### Target basal-plane product of resistivity and mean free path for MoSi2 (I4/mmm): search over pressure

For MoSi2 (I4/mmm), the pressure giving a basal-plane product of resistivity and mean free path of 56.0 ×10⁻¹⁶ Ω m² within 0.2 ×10⁻¹⁶ Ω m² is located by calculations with PBEsol in GPAW 26.7.0. Calculations are available only at the following settings: 0, 3, 6 and 12 GPa.

The search starts at 0 GPa, with a result of 58.4 ×10⁻¹⁶ Ω m². The first run used the extreme setting at one end of the available range, and its value was already too high. Only settings on one side of it could therefore bring the value down, and the next run used 3 GPa, which gave 57.2 ×10⁻¹⁶ Ω m². From a straight line through the two latest runs, the target lies at about 6.0 GPa. The nearest setting available is 6 GPa. It gives 56.0 ×10⁻¹⁶ Ω m². The result agrees with the target of 56.0 ×10⁻¹⁶ Ω m² within the tolerance, so no further runs were made.